# Selecting one of the crystals of space group P6/mmm by its elastic constant C13

The question was which of 11 crystals of space group P6/mmm had an elastic constant C13 of 207.8 GPa, within 7.0 GPa. The elastic constant C13 was calculated with SevenNet-0 in SevenNet, one candidate at a time. Earlier calculations had already given the mean nearest-neighbour distance for every candidate. These values are collected below.

```
candidate	mean nearest-neighbour distance (Å)
FeB2	1.9130
CaLi5	2.9809
MoB2	1.9754
NbFe6Sn6	2.7110
ThNi2H2	1.9134
RbSrAu10	2.9354
CrB2	1.9010
NaAlPt3	2.6410
YPt6B2	2.2665
CaPt6B2	2.2597
LiGa2	2.6927
```

In choosing among the candidates, use was made of earlier results for crystals of space group P6/mmm: those with a larger mean nearest-neighbour distance had mostly shown a lower elastic constant C13.

A first calculation, for FeB2, gave an elastic constant C13 of 197.9 GPa.

As the value was below the target, CrB2 was calculated next, having a smaller mean nearest-neighbour distance, 1.9010 Å. It gave 206.1 GPa.

The crystal CrB2 met the target with 206.1 GPa, after two runs.